At which share of Ga replaced by Al does the band gap of GaIn3Se4 (P3m1) reach 1.589 eV, within 0.020 eV? This is answered with B3LYP calculations in VASP 6.6.1. The crystal structures were relaxed beforehand with PBE+D3(BJ), a different method from the one used for these values. The calculations are limited to 0, 33.3, 66.7 and 100 %, and no other settings are possible.

A first calculation at 66.7 % gives 1.721 eV. Too high. One run alone does not tell which way to move, so a second run follows at 100 %, giving 1.873 eV.

A straight line through the last two runs reaches the target at about 38 %. The nearest available setting is 33.3 %, which gives 1.585 eV. That is close enough to the target 1.589 eV, and the search ends after three runs.